**AlGa2In3P6 (P31m): biaxial strain in the (0001) plane required for a given density**

The aim was to find the biaxial strain in the (0001) plane at which the density of AlGa2In3P6 (P31m) reached 4.368 g/cm³, within 0.010 g/cm³. This was determined by calculations with PBEsol in the unnamed plane-wave code. The available settings were limited to -2, -1, 0, +1 and +2 %, and no runs were made at other values.

The search began at 0 %, where the calculation gave 4.242 g/cm³.

It was known that stretching a crystal usually lowers its density. As the value was too low, -2 % was chosen next, and it gave 4.372 g/cm³. This lay within the tolerance, and no further settings were tried.